We look for a band gap of 1.69 eV, within 0.10 eV, among 14 crystals that contain aluminium. Each candidate is calculated in turn with optB88-vdW in SIESTA.

Here are the volumes per atom of all candidates, taken from earlier calculations.

| candidate | volume per atom (Å³) |
|---|---|
| AlIn5As4P2 (Pmm2) | 27.65 |
| Al3Mo (I4/mmm) | 15.44 |
| YAlO3 (Pnma) | 10.47 |
| AlCu6Sn (Pmm2) | 13.54 |
| AlGa2Sb2As (Imm2) | 28.20 |
| AlB3N4 (Imm2) | 10.21 |
| Al3Ag (P-6m2) | 17.16 |
| Al2SeS (R3m) | 24.08 |
| Al2GaAs3 (P3m1) | 23.99 |
| Sc3AlN4 (Imm2) | 12.73 |
| Al4Ni3Rh (P4/mmm) | 12.67 |
| LaYAl2O6 (P-3m1) | 12.96 |
| AlGaInN3 (P3m1) | 12.90 |
| AlAgMo2O8 (P2/c) | 11.65 |

Earlier results for crystals that contain aluminium show that those with a larger volume per atom mostly have a smaller band gap. This guides the choice of the next candidate.

Candidate 1 is Al2GaAs3. The calculation gives 0.86 eV. That is below the target, so the next candidate has a smaller volume per atom: Al3Ag, at 17.16 Å³. It gives 0.00 eV. For Al3Ag the value went the wrong way. This shows that volume per atom is only a rough guide, and the search continues. Since the value lies below the target, we take AlB3N4, whose volume per atom is smaller at 10.21 Å³. Its result is 2.31 eV. A straight line through the last two results puts the target at a volume per atom of about 12.08 Å³. Of the crystals left, AlAgMo2O8 comes nearest, at 11.65 Å³, and gives 1.64 eV. This crystal is the one that was looked for, so the search stops here.